## How the biaxial strain in the (0001) plane sets the volume per atom of Ga4Se3S (P3m1)

Using PET-OMat-S+D3(BJ) in UPET, we will search for the biaxial strain in the (0001) plane at which the volume per atom of Ga4Se3S (P3m1) comes to 22.926 Å³, allowing a deviation of 0.070 Å³. For this question, the allowed settings are -2, -1, 0, +1 and +2 %. A run at any other setting is not possible.

To begin, a run at 0 % yields 23.686 Å³. So far the value is too high. Since stretching a crystal usually gives it more volume, the next setting should lie on the side this points to, so we try -1 %. It gives 23.326 Å³. Using a straight line through the two latest results, the estimate is about -2.1 %. The closest setting we can use is -2 %, and it yields 22.947 Å³. This result is close enough to the target of 22.926 Å³, and the search stops here after three runs.